Looking among crystals that contain antimony for one with the wanted net spin moment per atom

We want to find, among 9 crystals that contain antimony, one with a net spin moment per atom of 1.392 μB, give or take 0.040 μB. I calculate the net spin moment per atom with WC in SIESTA 5.4.2 for one candidate after the other. The structures used here come from an earlier relaxation with PBEsol, not with the method used for these values. From earlier calculations, the density of states near the Fermi level of each candidate is already known. Here they are:

| candidate | DOS within 0.2 eV of the Fermi level (states/eV per atom) |
|---|---|
| La2CoCuSb4 (P-4m2) | 0.668 |
| CrSb (NiAs type) | 0.525 |
| MnNi2Sb (Heusler) | 0.549 |
| MnCu2Sb (Heusler) | 0.446 |
| BaCrSb2 (I4/mmm) | 0.725 |
| MnPd2Sb (Heusler) | 0.388 |
| MnPt2Sb (Heusler) | 0.549 |
| VMnSbAs (P3m1) | 0.696 |
| BaMnSbF (P4/nmm) | 0.568 |

For crystals that contain antimony, earlier results suggest that the density of states near the Fermi level and the net spin moment per atom mostly move in opposite directions: a higher density of states near the Fermi level tends to mean a smaller net spin moment per atom. I chose the candidates with this in mind. I started with VMnSbAs, which gave 0.954 μB. Too low, so the search moved to a lower density of states near the Fermi level. The next candidate, BaMnSbF with 0.568 states/eV per atom, gave 0.964 μB. Since the result is below the target, I moved to a lower density of states near the Fermi level and took CrSb (0.525 states/eV per atom), which gave 1.368 μB. That matches the target of 1.392 μB within the tolerance, so this is the crystal I was looking for. It took three runs to find it.